Suppose we need the uniaxial stress of MgZn2CdS4 (P3m1) to be -1.044 GPa, within 0.100 GPa. Calculations with PBE+D3(BJ) in SIESTA tell us which strain along [11-20] under uniaxial stress achieves this. Calculations are available only at the following settings: -1.5, -0.75, +0.75 and +1.5 %.

At -0.75 %, the first run gives -0.418 GPa.

The value so far is too high. Since more stretching needs more tensile stress, the next setting to try is -1.5 %, which gives -0.990 GPa.

This is within the tolerance, so the search ends here after two runs.